Finding the biaxial strain in its plane that gives ZrVSe4 (single layer) the wanted density of states near the Fermi level

For ZrVSe4 (single layer), I'm looking for the biaxial strain in its plane that gives a density of states near the Fermi level of 0.57 states/eV per atom ± 0.01 states/eV per atom, using PBE in VASP 6.6.1. Calculations were possible at 0, +1.2, +2.4 and +3.6 %, and at no other settings.

Starting at 0 % gives 0.50 states/eV per atom. First run: an extreme setting, and the value is too low. There is nothing further out in that direction, so the search moves the other way. +1.2 % gives 0.53 states/eV per atom. A linear estimate gives about +2.8 %. The closest available setting is +2.4 %, with 0.57 states/eV per atom. That meets the target of 0.57 states/eV per atom: +2.4 % gives 0.57 states/eV per atom, after three runs in total.